Finding the biaxial strain in the (001) plane that gives Ti2AlGa (Pmmm) a chosen strain normal to the plane

The question here is which biaxial strain in the (001) plane brings the strain normal to the plane of Ti2AlGa (Pmmm) to -0.83 % within 0.20 %. It is answered with PET-OMAD-S calculations in UPET 0.3.1. At settings other than -2, -1, +1 and +2 %, no runs could be done.

At +2 %, the first calculation gives -1.54 %. Up to this point the value was too low. It is known that a crystal that is stretched in a plane usually gets thinner across it, so the search moved to +1 % and obtained -0.87 %. This is within the tolerance, so the search ended after two runs.